Using VASP with HSEsol, we calculate the band gap of 14 crystals of space group C2 one at a time, until one reaches 5.02 eV within 0.20 eV. Geometries were relaxed with PBE before the runs reported here.

The candidates and their known mean atomic masses are as follows.

| candidate | mean atomic mass (u) |
|---|---|
| W2MoSi3Ge3 | 85.1 |
| ZnCu4HgSi2Se8 | 75.5 |
| Li2TaNbO6 | 38.4 |
| TiSiO4 | 23.3 |
| Al3As2PO12 | 25.2 |
| Si2SnO6 | 30.1 |
| GeCO4 | 24.8 |
| Al7InAs2P6 | 40.0 |
| CsCrP2Se7 | 72.7 |
| Au2AsPO8 | 52.3 |
| CsCrP2Te7 | 103.6 |
| Au2SbAsO8 | 59.9 |
| W2MoSi4Ge2 | 80.1 |
| MnZnSb2O7 | 43.3 |

Earlier results for crystals of space group C2 show that those with a higher mean atomic mass mostly have a smaller band gap. This guides the choice of candidates.

We start with TiSiO4, which gives 5.47 eV. Too high. Moving to a higher mean atomic mass, we try Si2SnO6 (30.1 u) and get 5.01 eV. With this result, the crystal that was looked for is found after two runs.